Among 12 crystals that contain tellurium, one with a volume per atom of 23.8 Å³, within 0.7 Å³, is wanted. Calculations with PBE in GPAW treat one candidate at a time. The following table gives the known mean atomic mass of each candidate.

| candidate | structure | mean atomic mass (u) |
|---|---|---|
| TaTeS | F-43m | 113.54 |
| Mg4Te3Se | P-4m2 | 69.87 |
| Ba2ZrHfTe6 | P-3m1 | 131.00 |
| NaLiAg2Te2 | P-3m1 | 83.48 |
| V3Te4 | P6_3/m | 94.75 |
| Ge3SnTe3Se | Cm | 99.80 |
| Zn6Te2SeS3 | P31m | 68.55 |
| SrTe2 | Pa-3 | 114.27 |
| BaTeO4 | I4_1/a | 54.82 |
| Cd3Pb3Te3Se2S | Cm | 127.64 |
| Pb4Te3Se | P3m1 | 161.32 |
| SnBi2Te4 | I-4m2 | 149.58 |

Among crystals that contain tellurium, a higher mean atomic mass has mostly gone with a larger volume per atom in earlier results. The search uses this to choose among the candidates.

A first calculation for Ge3SnTe3Se gives a volume per atom of 28.1 Å³. Too high a result points to a crystal with a lower mean atomic mass. The choice is NaLiAg2Te2, with 83.48 u. It yields 24.6 Å³. By a linear estimate from the last two results, the target corresponds to a mean atomic mass near 79.75 u. The closest remaining candidate is Mg4Te3Se (69.87 u), which yields 32.4 Å³. Against the rule of thumb, Mg4Te3Se lies further from the target than before. The mean atomic mass is therefore not the only influence. The search goes on. Since the value is too high, the next candidate should have a lower mean atomic mass. For BaTeO4 (54.82 u), the result is 17.7 Å³. A linear estimate gives a mean atomic mass of about 61.07 u for the target. Of the candidates left, Zn6Te2SeS3 lies closest, at 68.55 u. It gives 23.6 Å³. The result falls within the tolerance around the target. This crystal is therefore the one looked for, found after five runs.